## Selection of a crystal with a given surface energy from a set of films with (11-20) faces that contain bismuth

Among 10 films with (11-20) faces that contain bismuth, the one with a surface energy of 0.70 J/m², within 0.03 J/m², is sought. The surface energy is calculated for one candidate at a time with SevenNet-l3i5 in SevenNet.

For each candidate, the mean nearest-neighbour distance has been obtained in earlier calculations. These values are collected in the table below.

```
candidate,crystal structure,film,mean nearest-neighbour distance (Å)
In5BiSb4(11-20),R3m,7.0 Å,2.870
NaBiTe2(11-20),R-3m,4.5 Å,2.939
GaBiTeO6(11-20),P312,10.4 Å,1.963
AgSnBi(11-20),R-3m,4.5 Å,2.864
Li2NbBiO6(11-20),R-3,10.4 Å,1.972
AlGaBi2(11-20),P3m1,4.5 Å,2.693
AlBiO3(11-20),R3c,10.8 Å,1.952
NiBi(11-20),NiAs type,8.2 Å,2.630
Mn2BiSb(11-20),P-6m2,6.3 Å,2.750
Bi4Te3(11-20),R-3m,6.7 Å,2.994
```

The choice of the next candidate was guided by earlier results for films with (11-20) faces that contain bismuth, according to which the surface energy mostly falls as the mean nearest-neighbour distance rises. For Bi4Te3(11-20), the first candidate, the surface energy is calculated to be 0.29 J/m². Since the value is too low, the search moves to a smaller mean nearest-neighbour distance. For NiBi(11-20), with 2.630 Å, 0.71 J/m² is obtained. As this value lies within the tolerance of the target, the search among the crystals was concluded with this candidate.